# Search for a target band gap among crystals of four elements

I was looking for one among 11 crystals of four elements with a band gap of 2.6 eV, to within 0.1 eV. Each candidate was calculated in turn in SIESTA 5.4.2 using PW91. All structures had been relaxed with PBEsol first, and the calculations here were done on those.

The mean atomic mass of each candidate was already known and is listed below.

| candidate | structure | mean atomic mass (u) |
|---|---|---|
| SrYCoO4 | Cmmm | 43 |
| AlGa4BN6 | P3m1 | 33 |
| InAgGe2O6 | R-3 | 46 |
| AlGaInP3 | Imm2 | 51 |
| Ba2LaTaO6 | C2/m | 69 |
| AlIn4BN6 | P3m1 | 48 |
| ScAgGe2O6 | R-3 | 39 |
| FeCoNiPt | Pmmm | 92 |
| ZrTaSiGe | Pmm2 | 93 |
| NbSnPb2O6 | P4/mmm | 72 |
| Ga5SbAs2P2 | I-4m2 | 68 |

For crystals of four elements, a higher mean atomic mass had mostly gone with a smaller band gap in earlier results. I chose candidates with that in mind.

1. First I calculated ZrTaSiGe. Its band gap was 0.0 eV.
2. The result was below the target, so the next candidate needed a lower mean atomic mass. I chose AlIn4BN6 (48 u), which gave 0.2 eV.
3. That was too low, so I took a crystal with a lower mean atomic mass next: AlGa4BN6, with a mean atomic mass of 33 u. It gave 2.5 eV.

With this crystal inside the tolerance, the search was complete after three runs.